**Biaxial strain in the (010) plane and the minimum direct gap of YInN2 (P2_1/m)**

Search log for YInN2 (P2_1/m): which biaxial strain in the (010) plane gives a minimum direct gap of 0.590 eV, with a tolerance of 0.030 eV? Each point is a PBEsol calculation in VASP. Of all possible settings, only -1.5, 0, +1.5 and +3 % can be used in a run.

First run at 0 %: 0.811 eV.

Above target so far. To find out which way to go, the next run is at +3 % and gives 0.346 eV.

The target should fall at about +1.4 %, going by a straight line through the last two runs. +1.5 % is the nearest available choice and gives 0.584 eV.

That is within tolerance, so the search stops here.